At which pressure does the band gap of SiH9C3Cl (P2_1/m) reach 5.797 eV, within 0.020 eV? Calculations with LDA in VASP answer this. Structure relaxation was done with HSE06+D3 prior to the calculations listed here. Values are available at 0, 0.5, 1 and 1.5 GPa. Other settings have no entries.

We start at 0 GPa. This gives 5.494 eV. The first result, from an end setting, was too low. Settings on one side are all that is left. We try 1 GPa next. The result is 5.715 eV.

Drawing a straight line through the last two results puts the target near 1.37 GPa. The closest setting we can use is 1.5 GPa. The result is 5.806 eV. This is within the tolerance. The search ends here.

The runs are listed here in the order they were made.

```json
[
  {"pressure (GPa)": 0, "band gap (eV)": 5.494},
  {"pressure (GPa)": 1, "band gap (eV)": 5.715},
  {"pressure (GPa)": 1.5, "band gap (eV)": 5.806}
]
```